## Searching among films with (100) faces that contain tin for a crystal with a chosen ionisation energy

Which of 10 films with (100) faces that contain tin has an ionisation energy of 4.80 eV, to within 0.10 eV? The ionisation energy is calculated for one candidate after another with PBEsol in Quantum ESPRESSO. Each candidate's band gap, taken from earlier calculations, appears in the following table.

```json
[
  {"candidate": "Sn4PbTe4Se(100)", "crystal structure": "I4/mmm", "film": "4.4 Å", "band gap (eV)": 0.901},
  {"candidate": "MgGe3SnO8(100)", "crystal structure": "–", "film": "10 Å, Sn at the surface", "band gap (eV)": 3.376},
  {"candidate": "TiSnO4(100)", "crystal structure": "Pmn2_1", "film": "6.2 Å", "band gap (eV)": 1.683},
  {"candidate": "Mg2Sn3O8(100)", "crystal structure": "C2/m", "film": "9.9 Å", "band gap (eV)": 2.664},
  {"candidate": "LiSnSb(100)", "crystal structure": "Cmc2_1", "film": "6.4 Å", "band gap (eV)": 0.320},
  {"candidate": "SiSn(100)", "crystal structure": "Ama2", "film": "6.3 Å, H-capped", "band gap (eV)": 1.291},
  {"candidate": "SnO2(100)", "crystal structure": "–", "film": "12 Å, O at the surface", "band gap (eV)": 1.483},
  {"candidate": "ZnSn2O3(100)", "crystal structure": "C2/m", "film": "13.3 Å", "band gap (eV)": 1.745},
  {"candidate": "SiGeSn(100)", "crystal structure": "C2/m", "film": "6.2 Å, H-capped", "band gap (eV)": 0.988},
  {"candidate": "GeSnO4(100)", "crystal structure": "P-42_1m", "film": "6.9 Å", "band gap (eV)": 1.829}
]
```

The choice of candidates draws on earlier results for films with (100) faces that contain tin, in which those with a larger band gap mostly show a higher ionisation energy.

The first candidate is SiGeSn(100), with an ionisation energy of 4.68 eV.

Since the result is too low, SiSn(100) is chosen next for its larger band gap of 1.291 eV, and it gives 4.77 eV.

That matches 4.80 eV closely enough, so the search stops after two runs.